The mean nearest-neighbour distance of TaSbO5 (Cmmm) as a function of pressure: locating a target value

The aim here is to find the pressure at which the mean nearest-neighbour distance of TaSbO5 (Cmmm) comes to 1.8888 Å, within 0.0030 Å. Each step is a PBEsol calculation run in SIESTA. Since calculations could be done at 0, 5, 10 and 20 GPa only, the question must be answered among these values.

The first run, at 0 GPa, gives 1.9083 Å.

At present the result is too high. We know that pressure usually brings the atoms closer together, and this points towards 5 GPa. That setting gives 1.8871 Å. That is close enough to 1.8888 Å, and the search stops after two runs.